Out of 12 crystals of three elements, which one has a phonon-limited resistivity at 300 K of 60 μΩ cm (within 2 μΩ cm)? To find out, we calculated the phonon-limited resistivity at 300 K for the candidates one after the other, using PBEsol in the unnamed plane-wave code. Here are the Drude plasma energies of all the candidates, as found in earlier calculations.

```
candidate	Drude plasma energy (eV)
YTiGe (P4/nmm)	2.504
NiPtGe (P4/nmm)	3.471
Sc2AsO (R-3m)	3.930
LaGaRu (P4/nmm)	2.558
NbAlC2 (R-3m)	4.878
TiTa2C3 (I4/mmm)	6.748
Ti3AlCu2 (P4/mmm)	4.410
Ti2AlRu3 (P4/mmm)	4.972
CuAgSn (half-Heusler)	8.316
Cu2SnSb (P-6m2)	7.234
TiTaW2 (P4mm)	6.758
TaCo2Rh (P4/mmm)	4.627
```

For crystals of three elements, a higher Drude plasma energy usually goes along with a lower phonon-limited resistivity at 300 K, based on earlier results. This helped us choose the next candidate.

We started with Ti3AlCu2, which gives 29 μΩ cm.

This is too low, so next we tried a crystal with a lower Drude plasma energy: YTiGe, whose Drude plasma energy is 2.504 eV. It gives 60 μΩ cm.

This crystal fits the target of 60 μΩ cm, and the search ends after two runs.